# Searching crystals of two elements for a target mean nearest-neighbour distance

Using VASP 6.6.1 with TPSS, mean nearest-neighbour distance is calculated candidate by candidate to find which of 11 crystals of two elements reaches 2.3509 Å within 0.0300 Å. The mean atomic mass of each candidate is already known and listed below.

```
candidate    structure  mean atomic mass (u)
HfO2          P4_2/nmc                  70.2
InN          NiAs type                  64.4
TaNb            P4/mmm                 136.9
MnO           wurtzite                  35.5
TaAg              Cmmm                 144.4
IrGe              Pnma                 132.4
InP            WC type                  72.9
MoSi2           I4/mmm                  50.7
NiS          NiAs type                  45.4
NiSb       zinc blende                  90.2
GePb       zinc blende                 139.9
```

Guided by earlier results for crystals of two elements, in which a higher mean atomic mass mostly accompanies a larger mean nearest-neighbour distance, the search picks candidates accordingly.

The calculation for InP comes first and returns 2.7973 Å. A lower mean atomic mass is needed, and MnO (35.5 u) is calculated next, returning 2.0651 Å. Linear estimation from the latest pair suggests a mean atomic mass near 50.1 u, so MoSi2 (50.7 u) is next, yielding 2.5990 Å. The linear estimate for mean atomic mass is about 43.6 u. Of the remaining candidates, NiS (45.4 u) is nearest and returns 2.3696 Å. With this, the crystal sought is found after four runs.